# The biaxial strain in the (001) plane at which Al2PbS4 (Cccm) attains a prescribed volume per atom

For Al2PbS4 (Cccm), the biaxial strain in the (001) plane is to be found at which the volume per atom equals 23.10 Å³ within 0.06 Å³. To this end, a series of calculations is performed in VASP with PBEsol. Runs were possible at -2, -1, 0, +1 and +2 % only, and the discussion below is confined to these settings.

Beginning at 0 %, the first run returns 22.50 Å³. At +1 %, the calculation gives 22.78 Å³. This setting was selected because the preceding value was too low and because stretching a crystal usually gives it more volume. Linear estimation from the two latest runs suggests a setting of about +2.1 %. The nearest available choice, +2 %, is calculated next and yields 23.07 Å³. This lies within the tolerance, and the search therefore ends after three runs.